Finding a crystal with a chosen defect formation energy among point defects in crystals that contain antimony

The question here is which of 9 point defects in crystals that contain antimony has a defect formation energy of 1.803 eV, within 0.080 eV. The defect formation energy is calculated one candidate at a time with LDA in VASP. Earlier calculations provide the maximum shift of a host atom for every candidate, as summarised below.

| candidate | crystal structure | defect | max. shift of a host atom (Å) |
|---|---|---|---|
| In3Sb | Cu3Au type | Sb-on-In antisite, cell of 32 atoms | 0.06 |
| Sb4Te3Se3 | Cm | Se vacancy (site 3 of 3), cell of 29 atoms | 0.37 |
| Al5GaSb4As2 | C2 | Sb vacancy (next to 3 Al and 1 Ga), cell of 35 atoms | 0.74 |
| ScSnSbTe4 | – | Te vacancy (next to 3 Sb), sheet, cell of 27 atoms | 0.18 |
| Li6SbAs | R-3m | Li vacancy (next to 1 As, 4 Li and 3 Sb), cell of 31 atoms | 0.81 |
| SnBiSbS4 | – | Bi-on-Sb antisite, sheet, cell of 28 atoms | 0.12 |
| BiSb3Te6 | – | Te vacancy (site 3 of 6), sheet, cell of 19 atoms | 0.30 |
| AlGa3In2Sb6 | P3m1 | Al-on-In antisite (site 1 of 2), cell of 36 atoms | 0.12 |
| Al2InSb3 | P3m1 | Sb-on-In antisite, cell of 24 atoms | 0.31 |

The choice of candidates is guided by earlier results for point defects in crystals that contain antimony, in which a larger maximum shift of a host atom mostly came with a higher defect formation energy.

For the Bi-on-Sb antisite in SnBiSbS4, the first crystal calculated, the result is -0.318 eV.

To bring the value up, we go to a larger maximum shift of a host atom. The candidate the Sb vacancy in Al5GaSb4As2, at 0.74 Å, gives 3.038 eV.

The result lies above the target. We therefore move to a smaller maximum shift of a host atom and calculate the Sb-on-In antisite in Al2InSb3 (0.31 Å), which yields 1.522 eV.

A straight line through the last two results places the target at a maximum shift of a host atom of about 0.39 Å. The closest remaining candidate is the Se vacancy in Sb4Te3Se3 (0.37 Å), which gives 1.879 eV.

This crystal is the one sought, and the search ends with four runs in total.